Goal: a formation energy of 1.098 eV/atom, within 0.090 eV/atom. Candidates: 9 crystals that contain tin. Method: LAK in VASP 6.6.1, one candidate per run. Each candidate's volume per atom has been calculated before. The values are listed below.

```
candidate             volume per atom (Å³)
Ni2AgSn (Heusler)                   15.355
Fe2IrSn (F-43m)                     15.199
Ti4AlSnC2 (P-6m2)                   14.744
Sr2TiSnO6 (Pmm2)                    13.000
SrSn2PbO6 (P-6m2)                   15.460
Si2Sn (antifluorite)                23.279
Si2Ge2SnC (I-4m2)                   19.938
SiSnC2 (R3m)                        13.418
GeSn (zinc blende)                  30.601
```

In crystals that contain tin, volume per atom and formation energy mostly rise together: a larger volume per atom goes with a higher formation energy. Earlier results show this, and we use it here. We start with Ti4AlSnC2. The result is -0.715 eV/atom. This is too low. So the next crystal should have a larger volume per atom. We take Si2Sn, with volume per atom 23.279 Å³. It gives 1.113 eV/atom. This crystal meets the target of 1.098 eV/atom. The search ends after two runs.